Goal: find the share of S replaced by Se that gives TiSnS4 (single layer) a lattice parameter a of 3.708 Å, to within 0.007 Å. Method: PET-MAD-S 1.6 in UPET. Runs are possible only at 0, 25, 50, 75 and 100 %.

First run: 75 %. Result: 3.660 Å. The value is too low. We do not yet know the direction, so we try 100 %. This gives 3.704 Å. Close enough. The search stops after two runs.